Among 10 crystals that contain arsenic, one with an effective electron mass of 1.187 mₑ is sought, within 0.020 mₑ. The candidates are calculated one by one with PBE+D3(BJ) in VASP. Each candidate has a known band gap from previous calculations. The table shows these values.

```
candidate,structure,band gap (eV)
BiAsF10,P4/m,2.25
As2S3,C2/m,0.85
As4P3Br3,Cm,0.40
Sb2AsPS6,Cm,1.21
HfAsI,P3m1,1.20
Zn2AsI,R3m,0.36
AlGa2BAs4,Pm,0.53
CaAsTe3,R-3,0.81
BiAsS2I2,Pmc2_1,1.41
AlAsSe2S2,P-4,1.19
```

Earlier results for crystals that contain arsenic show a trend. Those with a larger band gap mostly have a larger effective electron mass. This trend guides the choice of candidates. The search starts with CaAsTe3. The result is 0.317 mₑ. The last result is too low. A larger band gap should help, so BiAsF10 (2.25 eV) is calculated. It gives 1.200 mₑ. This crystal reaches 1.187 mₑ within the tolerance. The search stops here.